Which of 13 crystals that contain bismuth has an elastic constant C12 of 134 GPa, within 5 GPa? Candidates were calculated one at a time using MACE-MPA-0+D3(BJ) in MACE 0.3.16.

Earlier calculations had given the following values of formation energy for the candidates.

```
candidate	structure	formation energy (eV/atom)
CuSiBiS	R3m	-0.0494
Li2NbBiO6	R-3	-2.0296
MnBi2Te2Se2	R3m	-0.3412
Ba2YBiO6	P4/mmm	-2.6067
AlInBi2	F-43m	0.1386
GaBi3O6	R3	-1.5332
BiSb5Se6	P3m1	-0.2832
LaScAlBiO6	R3	-3.0562
Zr4BiSb3O14	R-3m	-2.4734
BiSbI6	P312	-0.7670
GeBiTe3	P-31m	-0.1567
Bi2Sb2Te5Se	R3m	-0.2337
Si4BiSb3O14	R-3m	-2.0853
```

The candidates were ordered using a trend found in earlier results for crystals that contain bismuth: those with a higher formation energy mostly had a lower elastic constant C12.

A first calculation for Si4BiSb3O14 returned 184 GPa.

To bring the value down, a higher formation energy was needed. BiSbI6, at −0.7670 eV/atom, was calculated and returned 5 GPa.

The last two results, joined by a straight line, indicated a formation energy of roughly −1.7171 eV/atom. The next candidate was GaBi3O6 (−1.5332 eV/atom), giving 132 GPa.

The requirement was met, and no further crystals were examined.